Calculations with r2SCAN, carried out in VASP, are used to find the pressure at which Ca2NbSnO6 (I4/m) has a lattice parameter c of 8.042 Å, to within 0.003 Å. At settings other than 0, 2.5, 5 and 7.5 GPa, no runs could be done.

The first run, at 0 GPa, gives 8.086 Å.

It is known that pressure usually shortens the lattice parameters. With the current value too high, the search therefore moves to 5 GPa, where the result is 8.042 Å. The result therefore agrees with the target of 8.042 Å within the tolerance, and no further run is needed.